We want the share of P replaced by Sb that brings the volume per atom of TaNbAs2P2 (Cm) to 20.7 Å³, allowing 0.2 Å³ either way. Calculations with PET-OMat-S in UPET 0.3.1 settle this. Calculations are only available at the following settings: 0, 25, 50, 75 and 100 %.

We start at 25 %, which gives 18.2 Å³. Too low so far. Since one run gives no direction, we add a run at 0 % and get 17.3 Å³.

The linear estimate from the last two runs is about 94 %. The nearest setting we can use is 100 %, and it gives 20.8 Å³. That falls within the tolerance, which finishes the search after three runs.